Find the biaxial strain in the (110) plane for which the volume per atom of Cd2TeSe (P-4m2) equals 31.447 Å³, within 0.040 Å³. The calculations use r2SCAN and run in the unnamed code. A calculation is possible at -3.6, -2.4, -1.2 and 0 %, but at no other setting.

At 0 %, the first calculation gives 31.947 Å³. We have a value that is too high. It is known that stretching a crystal usually gives it more volume. This points to −2.4 % as the next setting. That run gives 31.420 Å³. That is within the tolerance, and no further run is needed.